# Adjusting pressure to reach a target lattice parameter a in SiGe2 (Imm2)

The task is to find the pressure that brings the lattice parameter a of SiGe2 (Imm2) to 3.8776 Å within 0.0050 Å. To this end, calculations were performed with LDA in CP2K. Runs are possible at 0, 2, 4 and 8 GPa and at no other settings.

The initial run was made at 0 GPa and produced 3.9063 Å.

It is established that pressure usually shortens the lattice parameters. Given that the value so far is too high, the next setting to examine is 2 GPa, and its result is 3.8765 Å.

The tolerance is met, and the search is accordingly closed.